Screening crystals of space group P3m1 for a given density

This section searches 10 crystals of space group P3m1 for a density of 6.0 g/cm³, with a tolerance of 0.2 g/cm³. The density of each candidate is computed in turn with the unnamed code at the rVV10 level.

Each candidate is listed below with its known mean atomic mass.

```
candidate	mean atomic mass (u)
TaMoTe2S2	99.4
WMo3Se6S2	84.1
Ti3GeSnC3	46.4
In3GeBiTe7	126.6
Ga4TeSe3	80.4
Re4Te5S3	123.3
Ta2WTe2Se2S2	113.7
Zr4Te7Se	111.4
GeSn4C3	72.9
Ta2Re2Te7Se	142.2
```

The choice was guided by earlier results for crystals of space group P3m1, in which a higher mean atomic mass mostly comes with a higher density. Ti3GeSnC3 is calculated first. Its density is 4.8 g/cm³. Too low a value calls for a higher mean atomic mass. The next candidate, GeSn4C3 with 72.9 u, gives 6.1 g/cm³. Since the result agrees with 6.0 g/cm³, this crystal is the one that was looked for.